# Band gap of Al5InAs5P (Cm) as a function of share of Al replaced by Ga

The question addressed here is at which share of Al replaced by Ga the band gap of Al5InAs5P (Cm) comes to 0.57 eV, allowing a deviation of 0.02 eV. Calculations with PBEsol, run in VASP 6.6.1, are used to answer it. The settings available for runs are 0, 40, 60, 80 and 100 %, and each run uses exactly one of them.

At 60 %, the starting point, the calculation yields 0.63 eV.
The value is above the target. Since one run alone does not tell in which direction to go, a second one follows at 80 %, giving 0.52 eV.
Although the target of 0.57 eV lies between the results of 60 % and 80 %, which are neighbours among the available settings, neither result is within the tolerance, so no setting was found. Of the two, 80 % is closer, at 0.52 eV, and a straight line through both results reaches the target near 71 %.